## Finding the biaxial strain in the (001) plane that gives SiSn3O8 (C2/m) the wanted band gap

The task is to find the biaxial strain in the (001) plane that brings the band gap of SiSn3O8 (C2/m) to 1.131 eV, within 0.010 eV, using PBE in CP2K. One thing to keep in mind is that the structures were relaxed beforehand with a different method, r2SCAN. Here the choice is fixed in advance: a run is possible at -1, -0.5, 0, +0.5 and +1 % and at no other setting.

The first run, at 0 %, gives 1.260 eV.

Too high, then. With a single point there's no telling which direction helps, so we try +0.5 % and get 1.194 eV.

Drawing a straight line through these two points, the target falls at roughly +0.98 %. We go to +1 %, the closest setting we can use, and get 1.130 eV.

So we are within the tolerance of the target and can stop here.

All the runs just described are collected below, in the order they were carried out.

| strain (%) | band gap (eV) |
|---|---|
| 0 | 1.260 |
| 0.5 | 1.194 |
| 1 | 1.130 |